We want the biaxial strain in the (100) plane at which the mean nearest-neighbour distance of MnCdSe2 (Cm) reaches 2.573 Å, within 0.001 Å, and we find it with r2SCAN calculations in VASP. The settings we can actually compute are 0, +1, +2 and +3 %, and that is the full list.

We begin with 0 %, which gives 2.566 Å.

Right now we are too low. Here the physics helps: stretching a crystal usually moves its atoms apart. That points us to +2 %, which gives 2.580 Å.

A straight line through our last two results says about +1.0 %. We pick +1 %, the setting nearest to it, and get 2.573 Å.

The run at +1 % gives 2.573 Å, and that meets the target.

Let's put every run in one table, in the order we made them.

| strain (%) | mean nearest-neighbour distance (Å) |
|---|---|
| 0 | 2.566 |
| 2 | 2.580 |
| 1 | 2.573 |